Which of the crystals of three elements has the wanted band gap?

Which crystal has a band gap of 4.7 eV, within 0.1 eV? There are 9 crystals of three elements to choose from. We calculate the band gap for one at a time, with DD-RSH-CAM in the unnamed code. Structure relaxation was done earlier, with r2SCAN.

The table lists the known mean atomic mass of each candidate.

| candidate | structure | mean atomic mass (u) |
|---|---|---|
| GaIn3O6 | R3 | 51 |
| NbInO4 | C2/m | 45 |
| YAlO3 | R-3c | 33 |
| SrZn2O3 | Immm | 44 |
| NbGaF6 | R-3 | 35 |
| TeSO6 | R-3 | 32 |
| AlIn3O6 | R3 | 47 |
| Al2Ga3As5 | Imm2 | 64 |
| MgCdSe2 | I-42d | 74 |

Earlier results for crystals of three elements show that those with a higher mean atomic mass mostly have a smaller band gap. We use this to choose the next candidate.

For NbInO4, the first candidate, we get 6.5 eV. The value exceeds the target. Next is Al2Ga3As5, with a higher mean atomic mass, namely 64 u. The calculation gives 2.0 eV. The last two results define a straight line. On it, the target falls at a mean atomic mass of about 53 u. GaIn3O6 comes closest, with 51 u, and gives 4.1 eV. By a linear estimate, the target needs a mean atomic mass of about 47 u. The nearest crystal left is AlIn3O6, with 47 u. Its value is 4.6 eV. This matches the target of 4.7 eV, so this crystal is the answer.